## Screening crystals that contain bromine by band gap

We are looking for a crystal among 14 crystals that contain bromine whose band gap is 1.686 eV, give or take 0.200 eV. Each candidate is calculated separately with LAK in VASP 6.6.1. We did not relax the structures with the same method. They had already been relaxed with rev-vdW-DF2. For every candidate, the mean atomic mass is known beforehand and listed here.

<table>
<tr><th>candidate</th><th>structure</th><th>mean atomic mass (u)</th></tr>
<tr><td>PdBrCl</td><td>Cc</td><td>74</td></tr>
<tr><td>FeBr2</td><td>CdI2 type</td><td>72</td></tr>
<tr><td>CdIBr</td><td>P3m1</td><td>106</td></tr>
<tr><td>SnIBr</td><td>P3m1</td><td>109</td></tr>
<tr><td>SrIBr</td><td>P3m1</td><td>98</td></tr>
<tr><td>GeIBr</td><td>P3m1</td><td>93</td></tr>
<tr><td>SnBr2</td><td>CdI2 type</td><td>93</td></tr>
<tr><td>GePbI2Br2</td><td>R-3m</td><td>116</td></tr>
<tr><td>NiBr2</td><td>CdI2 type</td><td>73</td></tr>
<tr><td>MnBr2</td><td>CdI2 type</td><td>72</td></tr>
<tr><td>CrFeBr4</td><td>Cm</td><td>71</td></tr>
<tr><td>PbBr2</td><td>Cmce</td><td>122</td></tr>
<tr><td>InAgBrCl</td><td>Amm2</td><td>85</td></tr>
<tr><td>BaIBr</td><td>P3m1</td><td>115</td></tr>
</table>

We can use a trend from earlier results here. For crystals that contain bromine, those with a higher mean atomic mass mostly also have a larger band gap. The first candidate is CdIBr, and its band gap comes out as 2.862 eV. To bring the result down, we choose GeIBr, whose mean atomic mass of 93 u is lower. Its result is 2.507 eV. We are above the target. The next crystal, InAgBrCl, has a lower mean atomic mass (85 u) and gives 1.717 eV. This is the one we were looking for, found after three runs.